The task is to find, among 9 crystals of space group P4_2/mnm, one whose formation energy is -0.646 eV/atom to within 0.040 eV/atom. Each candidate is calculated in turn with SevenNet-0 in SevenNet 0.13.0. For each candidate, the volume per atom is known from previous calculations. We list these values first.

| candidate | volume per atom (Å³) |
|---|---|
| MgNb2O6 | 11.91 |
| MgNb2S6 | 21.65 |
| CaNb2Se6 | 27.21 |
| Li3CuO3 | 9.99 |
| Nb2CdSe6 | 26.17 |
| MgNb2Se6 | 25.02 |
| ZrNi4As2 | 13.47 |
| LuNi4As2 | 13.88 |
| Nb2ZnSe6 | 24.36 |

Earlier results for crystals of space group P4_2/mnm suggest a trend: a larger volume per atom usually comes with a higher formation energy. The choice of candidates follows this trend. Our first calculation is for MgNb2S6, with a result of -0.835 eV/atom. To bring the result up, we pick a crystal with a larger volume per atom, namely MgNb2Se6 at 25.02 Å³. The calculation gives -0.665 eV/atom. That is within the tolerance, so this crystal is the one we wanted.